# Selecting among crystals of space group C2/m by shear modulus

Which of 8 crystals of space group C2/m has a shear modulus of 161.2 GPa, within 5.0 GPa? The shear modulus is calculated with PET-MAD-S 1.6 in UPET, one candidate at a time.

Below is the volume per atom of each candidate, taken from earlier calculations.

```
candidate	volume per atom (Å³)
Nb2AlN3	9.962
YSc4AlIn2N8	11.742
WMo5N6	9.986
Li3Al2Bi2	23.624
TiZnTl2S4	22.061
Sc2AlInN4	10.868
Nb3Mo4	16.687
Hf4CdPd	20.369
```

For crystals of space group C2/m, earlier results link the volume per atom to the shear modulus: where the volume per atom is larger, the shear modulus is mostly lower. The choice of candidates follows this. A first calculation for Nb3Mo4 yields 64.0 GPa. With the value too low, the next candidate is WMo5N6, with a smaller volume per atom (9.986 Å³). It yields 164.0 GPa. This crystal satisfies the target, and no further candidates are needed.